A search over the pressure for a wanted minimum direct gap of AlIn4P5 (Imm2)

We look for the pressure that brings the minimum direct gap of AlIn4P5 (Imm2) to 1.15 eV within 0.03 eV, calculating with AM05 in VASP. The geometries come from a prior relaxation with PBE, a method other than the one used for the properties. The possible settings for a run are limited to 0, 2, 4, 6 and 8 GPa, so the answer has to be found among these values.

At 0 GPa, the starting point, the calculation gives 0.86 eV. The starting setting was the most extreme one available, and the value it produced was too low. It follows that the answer must lie among the settings on one side only. The next step therefore takes 4 GPa, with the result 1.16 eV. The result lies close enough to the target of 1.15 eV, and the search stops after two runs. Interpolation between the calculated points suggests that 1.15 eV is met exactly at about 3.87 GPa.